### A target ionisation energy among films that contain boron

The aim is an ionisation energy of 9.563 eV (within 0.100 eV) among 11 films that contain boron. r2SCAN calculations in VASP treat one candidate at a time.

From earlier calculations, the band gap of every candidate is already known and is given in the following table.

| candidate | crystal structure | film | band gap (eV) |
|---|---|---|---|
| BSb(110) | zinc blende | 7.4 Å | 0.4 |
| B3Sb2As(100) | Imm2 | 7.2 Å | 0.5 |
| AlBSbN(11-20) | P3m1 | 6.8 Å | 0.6 |
| BSbO4(110) | I4_1/amd | 6.7 Å | 2.0 |
| Al2BAsP2(100) | I-4m2 | 3.6 Å | 1.9 |
| LiBO2(010) | P2_1/c | 4.4 Å | 6.1 |
| BP(110) | zinc blende | 6.4 Å | 0.9 |
| B5SbAs4(11-20) | R3m | 3.4 Å | 1.4 |
| NaBF4(001) | Cmcm | 3.4 Å | 8.6 |
| AlBN2(11-20) | P3m1 | 5.7 Å | 2.9 |
| AlB2N3(010) | Cc | 8.0 Å | 3.0 |

The choice of candidates relies on a trend from earlier results for films that contain boron: a larger band gap mostly goes with a higher ionisation energy.

We begin with BSb(110), obtaining 4.915 eV. A larger band gap is needed, and NaBF4(001) (8.6 eV) is calculated next, returning 9.618 eV. Matching the target of 9.563 eV, this crystal is the one sought, found after two runs.